### Finding a chosen elastic constant C44 among crystals that contain magnesium

This entry searches 13 crystals that contain magnesium for one with an elastic constant C44 of 14.80 GPa, within 2.00 GPa. Each candidate is calculated in turn with MACE-MPA-0 in MACE. The mean nearest-neighbour distance of each candidate comes from earlier calculations and is collected in the following table.

| candidate | mean nearest-neighbour distance (Å) |
|---|---|
| MgTl2N2 (R-3m) | 2.34 |
| MgGa6Fe6 (P6/mmm) | 2.54 |
| Y2Mg3As4 (P-43m) | 2.75 |
| MgSeO (R3) | 1.97 |
| Mg3AsP (P-3m1) | 2.65 |
| Mg2ZrHfO6 (P4/mmm) | 2.17 |
| Mg2AsBr (R-3m) | 2.76 |
| Mg3BiAs2P (P-6m2) | 2.61 |
| MgGeN2 (I-42d) | 1.95 |
| Mg14InSb (P-6m2) | 3.16 |
| Mg4Bi2O (I4/mmm) | 2.39 |
| MgTi4MnO8 (F-43m) | 2.02 |
| Mg2Zn2Te3Se (R3m) | 2.67 |

The choice here is guided by earlier results for crystals that contain magnesium, where a larger mean nearest-neighbour distance has mostly come with a lower elastic constant C44.

The first crystal calculated is Mg2AsBr. Its elastic constant C44 is 9.14 GPa.

That is below the target. Next comes Mg2Zn2Te3Se, with a smaller mean nearest-neighbour distance of 2.67 Å, and it gives 14.27 GPa.

That matches 14.80 GPa within the tolerance, so this crystal is the one sought, found after two runs.